Out of 11 crystals of space group C2, one with a formation energy of -0.256 eV/atom is sought, within 0.050 eV/atom. Each candidate is calculated in turn with r2SCAN in VASP. Known values of the mean nearest-neighbour distance, from earlier calculations, are listed for each candidate below.

```
candidate,mean nearest-neighbour distance (Å)
Si3Ge5Pb2,2.467
Ti2GeO6,1.772
AlGaCdTe2S2,2.422
TaWSi2Ge2,2.543
Ni4WMo3S16,2.293
Zn4SiPb3As8,2.460
AlIn3Sb2P2,2.569
GeC3O8,1.405
Ta4RuOs3,2.695
SiSe2,2.286
LaTa2AlS8,2.383
```

Earlier results for crystals of space group C2 show that those with a larger mean nearest-neighbour distance mostly have a higher formation energy. This guides the choice of the next candidate. Ti2GeO6 is calculated first. The result is -2.743 eV/atom. That is too low, so the next candidate has a larger mean nearest-neighbour distance: AlIn3Sb2P2, with 2.569 Å. It gives -0.282 eV/atom. That settles it: this is the crystal that was looked for.